Using r2SCAN in VASP 6.6.1, the maximum gap near the Fermi level was calculated for one candidate at a time, to find which of 10 cadmium-doped crystals reaches 0.9 eV, within 0.1 eV. Earlier calculations give the following values of change in volume per atom for the candidates.

```
candidate,crystal structure,defect,change in volume (%)
AlGa2InAs4,P-4m2,"Cd-doped, cell of 32 atoms",-0.2
Cu2ZnSnS4,I-42m,"Cd-doped, cell of 32 atoms",1.8
Ga5InP6,P3m1,"Cd-doped, cell of 36 atoms",1.1
CuCSN,P6_3mc,"Cd-doped, cell of 32 atoms",5.5
CuBS2,I-42d,"Cd-doped, cell of 40 atoms",1.9
BAs,zinc blende,"Cd-doped, cell of 54 atoms",3.1
TlBiSeS,R3m,"Cd-doped, cell of 28 atoms",-1.4
Al2SbAs,P-4m2,"Cd-doped, cell of 32 atoms",1.0
BPO4,I-4,"Cd-doped, cell of 30 atoms",15.9
CoCO3,R-3c,"Cd-doped, cell of 40 atoms",3.2
```

Among cadmium-doped crystals, a larger change in volume per atom has mostly gone with a larger maximum gap near the Fermi level in earlier results, and the search uses this.

1. Starting with Cd-doped Ga5InP6, the calculated maximum gap near the Fermi level is 1.2 eV.
2. That is too high, so a crystal with a smaller change in volume per atom comes next: Cd-doped AlGa2InAs4, with a change in volume per atom of -0.2 %. It gives 0.7 eV.
3. A straight-line estimate through the last two results lands at a change in volume per atom of about 0.3 %. Since Cd-doped Al2SbAs, at 1.0 %, is closest among the rest, it was run next and gave 0.9 eV.

That settles it. This crystal is the one looked for, after three runs in total.